Using PBE in the unnamed plane-wave code, we calculate the density of 10 crystals that contain magnesium one after the other until one reaches 5.35 g/cm³ within 0.09 g/cm³.

Each candidate comes with a known mean atomic mass, listed here.

```
candidate  structure  mean atomic mass (u)
Mg3CdTe4        P3m1                 86.97
CsSrMg6         Amm2                 45.80
Mg3CdS4       I4/mmm                 39.20
Mg3NbO2        P-6m2                 32.97
MgH             Cmmm                 12.66
MgSn2N2         R-3m                 57.95
MgBe2F4         Cmme                 16.90
Mg3CdS4        Pm-3m                 39.20
Mg2O5         P6/mmm                 18.37
SrMg6Si         Amm2                 32.69
```

The choice of candidates draws on earlier results for crystals that contain magnesium: within this group, a higher density mostly accompanies a higher mean atomic mass.

1. For Mg3NbO2, our first candidate, the calculation yields 2.33 g/cm³.
2. This result is too low, so we turn to a crystal with a higher mean atomic mass: MgSn2N2, whose mean atomic mass is 57.95 u. It gives 5.31 g/cm³.

This crystal matches the target 5.35 g/cm³ and ends the search after two runs.